# Search for the biaxial strain in the (001) plane that yields a specified density of states near the Fermi level in TaNbRu2 (P4/mmm)

The aim is to identify the biaxial strain in the (001) plane for which the density of states near the Fermi level of TaNbRu2 (P4/mmm) equals 0.864 states/eV per atom to within 0.001 states/eV per atom. This is addressed by calculations with CP2K 2026.2 at the PBE level. Prior to these calculations, all structures had been relaxed with PBEsol. Runs can be carried out at 0, +0.75, +1.5 and +2.25 % and at no other settings.

The initial run is performed at 0 % and gives 0.861 states/eV per atom. With the first run placed at the extreme setting and its value too low, all remaining candidates lay on one side. Of these, +1.5 % was calculated next and yielded 0.895 states/eV per atom. Since the results at 0 % and +1.5 % bracket the target, an intermediate setting, +0.75 %, is chosen. It yields 0.868 states/eV per atom. No setting was found within the tolerance. The target, 0.864 states/eV per atom, falls between the values for the neighbouring settings 0 % and +0.75 %, of which 0 % comes closest with 0.861 states/eV per atom. A straight line between them gives the target at approximately +0.32 %.